This memo tracks a search over 9 crystals that contain gallium. Target minimum direct gap: 1.1 eV, within 0.1 eV. Runs use rVV10 in Quantum ESPRESSO, one crystal at a time.

Known mean atomic mass for all candidates:

| candidate | structure | mean atomic mass (u) |
|---|---|---|
| GaN | P-6m2 | 42 |
| AlGaB2P4 | Pmm2 | 30 |
| GaP | P6_3/mmc | 50 |
| AlGaBN3 | Amm2 | 25 |
| GaAsP2Se6 | R3 | 68 |
| GaP | R-3m | 50 |
| AlGaB2N4 | Pmm2 | 22 |
| AlGaB2As4 | Pmm2 | 52 |
| GaInBN3 | Amm2 | 40 |

In earlier results for crystals that contain gallium, mean atomic mass and minimum direct gap mostly move in opposite directions. A higher mean atomic mass points to a smaller minimum direct gap. The next candidate is picked on that basis.

Run 1 is AlGaB2N4. The minimum direct gap comes out at 2.4 eV. Too high, so we look for a higher mean atomic mass. AlGaB2As4 has 52 u. It gives 1.1 eV. The target was 1.1 eV. This crystal meets it, so the search stops.